Finding the biaxial strain in the (0001) plane that gives BN (P6_3/mmc) a chosen volume per atom

The aim is to find the biaxial strain in the (0001) plane for which BN (P6_3/mmc) has a volume per atom of 8.937 Å³, with a tolerance of 0.010 Å³. Each run is a calculation with optB88-vdW in CP2K. Results can be looked up for the settings -0.5, 0, +0.5 and +1 %, but not for any intermediate setting.

The first run, at 0 %, gives 9.038 Å³. The value so far is too high. Since stretching a crystal usually gives it more volume, the next run moves to -0.5 %, which gives 8.940 Å³. Since this is within the tolerance, the search is complete.